Which of 11 crystals that contain gallium has a volume per atom of 19.881 Å³, within 0.600 Å³? We calculate the volume per atom with PET-OMat-S in UPET 0.3.1, one candidate at a time.

Each candidate comes with a known mean atomic mass, shown in this table.

\begin{tabular}{lr}
\hline
candidate & mean atomic mass (u) \\
\hline
Ga3P2N (Imm2) & 47.5 \\
Ga2BAs3 (Imm2) & 62.5 \\
Ga2FeNi5N2 (I4/mmm) & 51.7 \\
GaCd4Ni5 (P4/m) & 81.3 \\
GaInB2N4 (I-4) & 32.8 \\
Al3Ga3In2As8 (C2) & 69.9 \\
Mn2GaAgSe4 (I-42m) & 75.4 \\
Ga3B2As5 (R3m) & 60.5 \\
GaRu (CsCl type) & 85.4 \\
AlGaInAs3 (Pmm2) & 72.7 \\
Ga2InSbAs2 (Imm2) & 87.6 \\
\hline
\end{tabular}

Earlier results tell us something useful here: among crystals that contain gallium, the volume per atom is mostly larger when the mean atomic mass is higher. The choice of candidates follows this trend.

We start with GaInB2N4. Its volume per atom is 9.146 Å³. Too low. Next is Ga3B2As5, whose mean atomic mass is higher, at 60.5 u. Its result is 19.667 Å³. That is close enough to the target of 19.881 Å³, so the search ends with this crystal after two runs.